This workflow searches 12 crystals of three elements for a formation energy of -0.74 eV/atom, accepting results within 0.08 eV/atom. Each candidate is calculated in turn with PBE in the unnamed plane-wave code. The table below gives the known mean atomic mass of every candidate.

```
candidate          mean atomic mass (u)
Sc4AlN5 (R-3m)                       28
Ge2CO6 (C222)                        28
Li2SnF6 (P-31m)                      27
Ta3Se3S (Cm)                        116
NiCu2Ag (F-43m)                      73
Zr2HfSe6 (P-3m1)                     93
CoNiSi4 (Fd-3m)                      38
Ba3Sn2O7 (I4/mmm)                    63
FeCO3 (R-3c)                         23
Zn3Cu2O5 (Imm2)                      40
HfNbSi2 (Pmc2_1)                     82
AuPdSn8 (C222)                      125
```

In earlier results for crystals of three elements, crystals whose mean atomic mass is higher mostly have a formation energy that is higher as well. This trend steers the search.

For the first candidate, Sc4AlN5, the result is -1.71 eV/atom.

As the value falls short of the target, a crystal with a higher mean atomic mass is chosen next. This is Ba3Sn2O7, at 63 u, and the result is -2.27 eV/atom.

The result for Ba3Sn2O7 moved away from the target, contrary to the rule of thumb, so the mean atomic mass does not determine the outcome on its own. The search continues. As the value falls short of the target, a crystal with a higher mean atomic mass is chosen next. This is AuPdSn8, at 125 u, and the result is -0.15 eV/atom.

Linear estimate for the mean atomic mass at the target: about 108 u. Nearest remaining candidate: Ta3Se3S, at 116 u, giving -0.69 eV/atom.

As this falls within the tolerance, the search ends with this crystal after four runs.